Finding the biaxial strain in the (0001) plane that gives KLaS2 (R-3m) the wanted density

We look for the biaxial strain in the (0001) plane that brings the density of KLaS2 (R-3m) to 3.509 g/cm³, with a tolerance of 0.008 g/cm³. The calculations use LDA as implemented in CP2K 2026.2. Runs are only possible at the following settings: 0, +1.5, +3 and +4.5 %.

The search begins at +1.5 %, with a result of 3.618 g/cm³. So far the value is too high. Since stretching a crystal usually lowers its density, the next run moves to the side that this points to, with +4.5 %, and gives 3.510 g/cm³. Since this lies within the tolerance, no further runs are needed.